Using rVV10 in Quantum ESPRESSO, we go through 13 crystals that contain nitrogen one at a time, looking for a band gap of 1.17 eV within 0.10 eV. The crystal structures had been relaxed beforehand, using PBE. We start from the known mean atomic mass of each candidate:

| candidate | structure | mean atomic mass (u) |
|---|---|---|
| In3AsN2 | P3m1 | 74.6 |
| Zr2Ti3N5 | C2/m | 39.6 |
| MgZrN2 | R-3m | 35.9 |
| In2PN | P3m1 | 68.7 |
| Zr2CN | P4/mmm | 52.1 |
| InAlN2 | P4/mmm | 42.5 |
| Si2GeN4 | Cc | 26.4 |
| ZrN | rock salt | 52.6 |
| TaNO | P2_1/c | 70.3 |
| Ge2SiN4 | P2_1/m | 32.8 |
| Sc2InBN4 | Cmmm | 33.9 |
| AlN | rock salt | 20.5 |
| Sc2AlN3 | Immm | 26.5 |

Among crystals that contain nitrogen, a higher mean atomic mass mostly goes with a smaller band gap, according to earlier results. That helps us pick the next candidate. We begin with Si2GeN4, which gives 3.04 eV. The value is too high. Going to a higher mean atomic mass, the next candidate is Zr2CN at 52.1 u, giving 0.00 eV. By a linear estimate, the target should sit at a mean atomic mass near 42.2 u. So we try InAlN2, whose mean atomic mass of 42.5 u is closest, and obtain 1.16 eV. That is within the tolerance, so the search is over.